For Si3GeC4 (Cm), the aim was to find the biaxial strain in the (001) plane at which the mean nearest-neighbour distance reaches 1.7897 Å, to within 0.0010 Å. The calculations were made with PET-MAD-S 1.6 in UPET 0.3.1. Please keep in mind that the runs are restricted to -2, -1, 0, +1 and +2 %.

At 0 %, the first calculation gave 1.7965 Å. With the result too high, I relied on the fact that stretching a crystal usually moves its atoms apart. That points towards -1 %, which gave 1.7893 Å. With this result the target is met within the tolerance, after two runs.